**Selection of crystals with the rutile structure by lattice parameter a**

Among 9 crystals with the rutile structure, one with a lattice parameter a of 4.69 Å, within 0.09 Å, was sought. Candidates were calculated one after another with PBEsol, using VASP.

For all candidates, the mean atomic mass was known beforehand:

```
candidate  mean atomic mass (u)
VF2                        29.6
NaO2                       18.3
GeSe2                      76.9
Li2O                       10.0
K2O                        31.4
SnO2                       50.2
Cs2O                       93.9
Na2O                       20.7
Rb2O                       62.3
```

Among crystals with the rutile structure, a higher mean atomic mass had mostly gone with a larger lattice parameter a in earlier results. The choice was guided by this.

1. The first candidate was K2O, whose lattice parameter a came out as 6.05 Å.
2. The value lay above the target, so Li2O, with a lower mean atomic mass (10.0 u), followed. It gave 4.29 Å.
3. The straight line through the last two points reached the target at a mean atomic mass near 14.9 u. The next candidate was therefore NaO2, whose mean atomic mass is 18.3 u. It gave 4.09 Å.
4. The result for NaO2 moved away from the target, against the rule of thumb, so the mean atomic mass was not all that counted. A candidate with a higher mean atomic mass was needed because the result was too low. VF2, with 29.6 u, gave 4.73 Å.

As this crystal met the target of 4.69 Å, it was taken as the result of the search.